**Searching among elemental crystals for a target maximum zone-centre phonon frequency without LO shift**

I searched 9 elemental crystals for one with a maximum zone-centre phonon frequency without LO shift of 142.7 cm⁻¹, allowing 10.0 cm⁻¹ either way. The maximum zone-centre phonon frequency without LO shift of each candidate came from a separate RPBE calculation in SIESTA 5.4.2. We already have the mean nearest-neighbour distance of each candidate from previous calculations. They are:

\begin{tabular}{lrr}
\hline
candidate & structure & mean nearest-neighbour distance (Å) \\
\hline
Ti & hcp & 2.9127 \\
Si & R-3 & 2.3771 \\
Zr & hcp & 3.2155 \\
Li & hcp & 3.0741 \\
Si & diamond & 2.3837 \\
Ir & hcp & 2.7494 \\
Al & hcp & 2.8449 \\
Pd & hcp & 2.8041 \\
Ru & hcp & 2.6758 \\
\hline
\end{tabular}

For elemental crystals, earlier results suggest a trend: the mean nearest-neighbour distance and the maximum zone-centre phonon frequency without LO shift tend to move in opposite directions, so those with a larger mean nearest-neighbour distance mostly have a lower maximum zone-centre phonon frequency without LO shift. This guides which one to pick.

1. The first candidate is Pd, and its maximum zone-centre phonon frequency without LO shift comes out at 192.8 cm⁻¹.
2. That is too high, so the next candidate should have a larger mean nearest-neighbour distance: Ti, with a mean nearest-neighbour distance of 2.9127 Å. It gives 173.7 cm⁻¹.
3. A straight line through the last two results puts the target at a mean nearest-neighbour distance of about 3.0890 Å. Of the crystals left, Li comes nearest (3.0741 Å), and it gives 322.9 cm⁻¹.
4. This time the rule of thumb failed: Li ended up further from the target. Clearly there is more to it than the mean nearest-neighbour distance, but the search continues. Since the value is too high, the search moves to a larger mean nearest-neighbour distance. Zr, with 3.2155 Å, gives 148.9 cm⁻¹.

This crystal is the answer, since its result is within the tolerance of the target.